We want to find the strain along [010] under uniaxial stress at which Ti4IrW3Si8 (Pm) has a volume per atom of 14.282 Å³, to within 0.005 Å³, using r2SCAN calculations in VASP. Calculations are available only at the following settings: 0, +1, +2 and +3 %.

Starting at 0 %, the result is 14.266 Å³. With the result too low, we can rely on a simple physical fact: stretching a crystal usually gives it more volume. The setting that this suggests next is +1 %, and it gives 14.284 Å³.

That is close enough to the target of 14.282 Å³, and the search stops. For reference, an interpolation between the runs gives about +0.89 % for exactly 14.282 Å³.